**Picking from single layers the crystal closest to a target ionisation energy**

Target: an ionisation energy of 8.0 eV, give or take 0.1 eV. Candidates: 12 single layers. Method: PBEsol in GPAW, one crystal per run. For every candidate, the band gap is available from earlier calculations. They are listed below.

\begin{tabular}{lr}
\hline
candidate & band gap (eV) \\
\hline
Sb2AsPS8 & 0.74 \\
HgGeCl6 & 2.48 \\
Al4Se3S & 1.96 \\
Al6TeSe3S2 & 1.94 \\
WO2 & 1.44 \\
GeSnS4 & 0.94 \\
Ge4SeS3 & 1.10 \\
CaMg4ZnCl12 & 4.90 \\
CrIBr2 & 1.37 \\
AgSbBr4 & 1.30 \\
Sn3Se3S2O & 1.13 \\
SrBiS2F & 0.73 \\
\hline
\end{tabular}

Earlier results for single layers show that those with a larger band gap mostly have a higher ionisation energy. That guides the choice here.

The first crystal calculated is HgGeCl6. Result: 7.5 eV.

Too low. So next a crystal with a larger band gap: CaMg4ZnCl12, whose band gap is 4.90 eV. It gives 8.0 eV.

With 8.0 eV, CaMg4ZnCl12 is within the tolerance. Done after two runs.